## Tuning the lattice parameter a of V2O5 (I4/mmm) by pressure

At what pressure would the lattice parameter a of V2O5 (I4/mmm) reach 4.9383 Å, within 0.0020 Å? Calculations with PBE in CP2K were used to find out. Only a fixed set of settings was available for the simulations: 0, 2.5, 5 and 10 GPa.

Starting at 0 GPa, the calculation returned 4.9783 Å. With the current value too high, the search drew on a basic fact: pressure usually shortens the lattice parameters. Following it, the next run was made at 2.5 GPa and gave 4.9641 Å.

A straight line through the last two runs reached the target at about 7.0 GPa. The nearest available setting was 5 GPa, which gave 4.9525 Å. Drawing a straight line through the two latest results suggested about 8.1 GPa. The nearest setting, 10 GPa, gave 4.9374 Å. That settled it. The result lay within the tolerance, and four runs had been enough.